Finding the share of Si replaced by Ge that gives SiO2 (P6_3/mmc) the wanted formation energy

The question is at which share of Si replaced by Ge the formation energy of SiO2 (P6_3/mmc) reaches -2.922 eV/atom, within 0.070 eV/atom. We answer it with LDA calculations in SIESTA 5.4.2. Runs exist for 0, 25, 50, 75 and 100 %. Those are the only settings we can pick from.

At 50 %, the first calculation comes out at -2.215 eV/atom. The result is too high. To find out which direction helps, we make a second run at 25 %, which comes out at -2.576 eV/atom. Using a straight line through the two latest runs, we'd expect the target at about 1 %. We run the nearest setting, 0 %, and get -2.954 eV/atom. So the result falls within the tolerance, and the search is finished after three runs.